Selection of a crystal with a required estimated Vickers hardness from crystals of two elements

This entry records the search for a crystal, among 9 crystals of two elements, with an estimated Vickers hardness of 8.3 GPa, within 0.2 GPa. The estimated Vickers hardness is calculated with PBEsol in VASP, one candidate at a time. Earlier calculations provide the bulk modulus for every candidate, as given in the following table.

| candidate | structure | bulk modulus (GPa) |
|---|---|---|
| SiGe2 | I4_1/amd | 77 |
| GaAs | Pa-3 | 68 |
| Si3C | Imm2 | 132 |
| Si5Ge | I-4m2 | 90 |
| GaP | P4_2/mnm | 78 |
| Si7Sn | P3m1 | 82 |
| SiC | I2_12_12_1 | 192 |
| Ge5Sn | I-4m2 | 61 |
| Si7Sn | I-42m | 85 |

Earlier results for crystals of two elements show that those with a higher bulk modulus mostly have a higher estimated Vickers hardness. This trend guides the choice of the next candidate.

Calculated first, Si7Sn (P3m1) gives an estimated Vickers hardness of 6.9 GPa. This lies below the target. With its higher bulk modulus of 90 GPa, Si5Ge is calculated next and gives 9.1 GPa. Linear estimation from the two latest results points to a bulk modulus near 87 GPa. The remaining candidate closest to this is Si7Sn (I-42m) (85 GPa), for which the result is 8.2 GPa. The deviation from the target is within the tolerance, which identifies this crystal as the one sought.